**Tuning the change in volume per atom of HfTiPb2O6 (P4/mmm) through the pressure**

The aim of this part of the work was to locate the pressure for which the change in volume per atom of HfTiPb2O6 (P4/mmm) equals −2.748 % within a tolerance of 0.300 %. The calculations were carried out with PBEsol in VASP 6.6.1. Since runs are possible only at 5, 10, 15 and 20 GPa, the answer is restricted to these values.

At 20 GPa, the initial run gives −8.557 %. With the first run at the edge of the range giving too low a value, the search could continue in one direction only, and the run at 10 GPa then gave −4.777 %.

From a linear estimate through the previous two runs, the target should lie at about 4.6 GPa. The closest setting that can be used is 5 GPa, and it gives −2.542 %. This is close enough to the target of −2.748 % to fall within the tolerance, which ended the search.